Aim: find which of 14 crystals that contain sodium reaches a formation energy of -2.12 eV/atom, give or take 0.10 eV/atom. Method r2SCAN, program VASP 6.6.1, one crystal at a time. The volume per atom of every candidate is known from earlier calculations. I list them here.

\begin{tabular}{lrr}
\hline
candidate & structure & volume per atom (Å³) \\
\hline
NaFe4Sb12 & Im-3 & 22.75 \\
K5NaTe3 & P-62m & 43.95 \\
NaLaHf2O6 & Imm2 & 13.13 \\
Na3TiCo2O6 & C2/m & 10.35 \\
NaTeHO4 & P2\_1/c & 13.40 \\
Na3In2CoO6 & C2/m & 11.39 \\
NaHg & R-3m & 26.36 \\
Na2S3 & Cmc2\_1 & 21.19 \\
NaSbO3 & R-3 & 12.91 \\
NaLaTi2O6 & I-42m & 11.53 \\
NaCuO2 & Cmc2\_1 & 11.77 \\
NaSrCO3F & P-6m2 & 15.41 \\
NaZnN & half-Heusler & 12.22 \\
NaInO & P4\_222 & 21.25 \\
\hline
\end{tabular}

My choice follows earlier results for crystals that contain sodium, in which a larger volume per atom mostly came with a higher formation energy.

The first crystal I calculate is NaCuO2, with a formation energy of -1.11 eV/atom. That is above the target. I move to a smaller volume per atom and take Na3TiCo2O6 (10.35 Å³), which gives -2.05 eV/atom. This is the crystal sought. Search finished after two runs.